### Search over pressure for a chosen density of AlAs (zinc blende)

Calculations with PBE+D4 in CP2K were used to find at which pressure the density of AlAs (zinc blende) came to 3.98 g/cm³, within 0.01 g/cm³. The runs were restricted to the following settings: 0, 2, 4 and 6 GPa.

The search began at 0 GPa, where the calculation gave 3.71 g/cm³. The value so far was too low. Since pressure raises the density, the next run used 2 GPa, which gave 3.81 g/cm³. A linear estimate from the last two runs gave about 5.4 GPa, and the calculation was therefore made at 6 GPa, the nearest setting, yielding 3.98 g/cm³. The target of 3.98 g/cm³ was thereby met within the tolerance, and the search ended after three runs.